Finding a crystal with a wanted minimum direct gap among crystals that contain gallium

A minimum direct gap of 0.5 eV, within 0.1 eV, is wanted from one of 13 crystals that contain gallium. Calculations with r2SCAN in VASP test the candidates one after another. The structures were relaxed beforehand with PBE. The mean atomic mass of every candidate is known in advance. It is listed below.

```
candidate           mean atomic mass (u)
AlGa2N3 (P3m1)                     34.74
Sc2Al3GaN6 (C2/m)                  27.05
Ga6As5P (P3m1)                     68.66
Ga4SbAs2P (Pmm2)                   72.68
Ga7As3P4 (R3m)                     59.77
AlGaInAs3 (Cm)                     72.72
AlGaSbAs (P3m1)                    73.35
Al2GaSb2As (P3m1)                  73.69
Al5Ga2InN8 (P-42m)                 31.33
AlGaWO6 (P-42_1m)                  41.84
AlGaIn2P4 (Pm)                     56.28
YScGaN3 (P3m1)                     40.93
Sc6GaN7 (R-3m)                     31.25
```

For crystals that contain gallium, earlier results show that a higher mean atomic mass mostly goes with a smaller minimum direct gap. This guides the choice. The first calculation, for AlGaInAs3, gives a minimum direct gap of 0.7 eV. That is too high. So we take a crystal with a higher mean atomic mass: Al2GaSb2As, at 73.69 u. It gives 0.5 eV. This crystal fits. No further candidate is needed.